Target: an ionisation energy of 6.45 eV, within 0.20 eV, for one of 11 films that contain rubidium. Calculations are done one at a time with r2SCAN in GPAW.

Each candidate already has a calculated band gap. These are:

| candidate | crystal structure | film | band gap (eV) |
|---|---|---|---|
| RbBr(110) | rock salt | 14.9 Å | 4.4 |
| Rb2PdC2(11-20) | P-3m1 | 5.3 Å | 1.0 |
| RbBrO3(11-20) | R3m | 9.2 Å | 4.7 |
| RbF(001) | rock salt | 17.2 Å | 5.7 |
| RbK2Cl3(010) | Immm | 12.7 Å | 5.6 |
| Rb2S(111) | antifluorite | 18.1 Å | 2.2 |
| Rb2ICl(110) | P4/mmm | 14.6 Å | 4.2 |
| Rb2CuBr2Cl2(001) | Cmce | 10.7 Å | 0.8 |
| Rb2SiF6(110) | Fm-3m | 8.9 Å | 7.6 |
| RbKS3(100) | Cmc2_1 | 11.0 Å | 1.7 |
| RbAsF6(11-20) | R-3 | 11.4 Å | 6.5 |

Earlier results for films that contain rubidium show that those with a larger band gap mostly have a higher ionisation energy. This guides the choice. The first calculation, for Rb2ICl(110), gives 5.38 eV. The result lies below the target. The next candidate therefore has a larger band gap: RbK2Cl3(010), at 5.6 eV, which gives 6.43 eV. This is the crystal that was looked for, so the search stops here.